Which of 12 crystals that contain scandium comes to a band gap of 4.6 eV, within 0.1 eV, was determined through successive PBE calculations in CP2K 2026.2, one candidate per run.

Earlier calculations give the mean nearest-neighbour distance for each candidate, as shown below.

```
candidate           mean nearest-neighbour distance (Å)
YScGaInN4 (Pmm2)                                 2.2379
LaSc2N3 (P-3m1)                                  2.3615
Sc3GaN4 (Cm)                                     2.0593
Sc2AlGa (Cmmm)                                   2.9553
Sc2AlInN4 (I4/mmm)                               2.1574
ScSe (rock salt)                                 2.7394
Sc2InBN4 (P3m1)                                  1.9198
Sc2AlN3 (R3)                                     2.0028
YMgScOs (F-43m)                                  2.9846
Ba6LiSc (P-6m2)                                  4.0692
Sc3BiSe2O4 (Amm2)                                2.3113
YScSi2O7 (C2)                                    1.7391
```

For crystals that contain scandium, earlier calculations indicate that the band gap is mostly smaller where the mean nearest-neighbour distance is larger. The search made use of this.

1. The search begins with Sc3GaN4, which gives 1.3 eV.
2. As the value is below the target, YScSi2O7 is chosen next for its smaller mean nearest-neighbour distance of 1.7391 Å, and it gives 4.6 eV.

This crystal is therefore the one that was sought, and the search ended there.